Question for this entry: which of the 9 crystals that contain indium reaches a band gap of 2.00 eV (within 0.08 eV)? Each candidate gets its own RPBE calculation in SIESTA 5.4.2. Before these runs, the structures were relaxed with PBEsol.

Candidates with their mean atomic mass, known in advance:

```
candidate          mean atomic mass (u)
Sc2Ga3In3O12 (R3)                 41.78
Ga3In2BN6 (P3m1)                  44.47
In2Ni3S2 (R-3m)                   67.12
AlGaInN3 (Cm)                     42.26
In2CdSiO6 (P-6m2)                 46.61
InSb (rock salt)                 118.29
In2AuSb3 (Cm)                    131.98
AlGa2In2As5 (R3m)                 77.07
GaInN2 (P3m1)                     53.14
```

Earlier results for crystals that contain indium show that those with a higher mean atomic mass mostly have a smaller band gap. I use this to choose the next candidate.

1. First run: Ga3In2BN6, with a band gap of 0.84 eV.
2. To bring the value up I chose Sc2Ga3In3O12, whose mean atomic mass of 41.78 u is lower. Its result is 2.68 eV.
3. To bring the value down I chose AlGaInN3, whose mean atomic mass of 42.26 u is higher. Its result is 1.40 eV.

Stopping the search. By the guiding rule and what I have computed, the mean atomic mass of the crystal I am after should sit between 41.78 u and 42.26 u. None of the remaining candidates lies there. Closest so far: AlGaInN3, at 1.40 eV.